Goal: find the biaxial strain in the (001) plane at which ZrHf3Se2S6 (Pm) has a volume per atom of 21.66 Å³ (±0.07 Å³). All runs used LDA in SIESTA. Runs are only available at 0, +1.5, +3 and +4.5 %.

Starting at +4.5 %: 22.56 Å³. The value is too high, and since stretching a crystal usually gives it more volume, the next run uses +3 %. It gives 22.10 Å³. A straight line through the last two runs reaches the target at about +1.6 %. The nearest available setting is +1.5 %, which gives 21.62 Å³. That is within the tolerance, so the search stops here.